For La2O3 (P-3m1), we look for the share of La replaced by Y at which the lattice parameter c equals 5.78 Å within a tolerance of 0.01 Å. The answer is found by running PBEsol calculations in VASP 6.6.1 at several settings. Runs can be carried out at 0, 25, 50, 75 and 100 % and at no other settings.

At 75 %, the starting point, the calculation yields 5.84 Å.

The value is above the target. Since one run alone does not tell in which direction to go, a second one follows at 100 %, giving 5.78 Å.

That result lies close enough to the target of 5.78 Å, and no further runs were needed.